Finding a crystal with a given band gap among crystals of space group Amm2

Which of 12 crystals of space group Amm2 has a band gap of 1.603 eV, within 0.100 eV? We calculate the band gap for one candidate at a time, with PBE in VASP.

We already know the mean nearest-neighbour distance of every candidate from earlier calculations. Here they are.

| candidate | mean nearest-neighbour distance (Å) |
|---|---|
| KLiTa2O6 | 2.020 |
| Y2Zr3Al3 | 2.955 |
| CsNbO3 | 2.092 |
| Sr4Bi2PN | 2.889 |
| Ba4Bi2PN | 3.014 |
| Zn2CdCuO4 | 1.996 |
| Ga4As3P | 2.439 |
| Hf3GeO8 | 2.008 |
| MgZnCd2Te4 | 2.761 |
| AlGa3P4 | 2.382 |
| ZrHf2TiO8 | 2.004 |
| Ca4Bi2PN | 2.744 |

The choice follows a trend from earlier results for crystals of space group Amm2: a larger mean nearest-neighbour distance mostly comes with a smaller band gap.

The search begins with MgZnCd2Te4, at a band gap of 0.906 eV. This is too low. So we pick a crystal with a smaller mean nearest-neighbour distance: Ga4As3P, with 2.439 Å. It gives 0.437 eV. The rule of thumb fails for Ga4As3P. Its value moves the wrong way. The mean nearest-neighbour distance explains only part of the trend. The search continues. We need a higher value, so we move to a smaller mean nearest-neighbour distance. CsNbO3 has 2.092 Å and gives 3.767 eV. We draw a straight line through the last two points. It predicts the target near a mean nearest-neighbour distance of 2.317 Å. The closest remaining candidate is AlGa3P4 (2.382 Å). Its result is 1.550 eV. This is the crystal we are looking for, so the search ends.